Finding the biaxial strain in the (0001) plane that gives MgZnSn2O6 (R3) a chosen density

For MgZnSn2O6 (R3), which biaxial strain in the (0001) plane gives a density of 6.11 g/cm³, within 0.01 g/cm³? We answer this with calculations in LAMMPS, using rigid-ion Morse. A run may be requested at 0, +1.2, +2.4 and +3.6 %, but not at any other setting.

Starting at +3.6 %, we obtain 5.92 g/cm³. The value so far is too low. Since stretching a crystal usually lowers its density, the next setting to try is +1.2 %, which gives 6.10 g/cm³. The value lies inside the tolerance, so the search finishes with two runs.